### Matching the volume per atom of Ni3Cu3Sn2 (Pmm2) to a target by changing the biaxial strain in the (001) plane

This section finds the biaxial strain in the (001) plane that gives Ni3Cu3Sn2 (Pmm2) a volume per atom of 13.17 Å³. The tolerance is 0.01 Å³. PBEsol calculations in SIESTA are used. The available settings are -1, -0.5, 0, +0.5 and +1 %. No other settings can be run.

At +1 %, the first run gives 13.27 Å³. The current result is too high. It is known that stretching a crystal usually gives it more volume. This points to +0.5 %, which gives 13.22 Å³.

From a straight line through the last two points, the target lies at about 0.00 %. The run at 0 % gives 13.17 Å³. This lies within the tolerance. The search stops here, after three runs.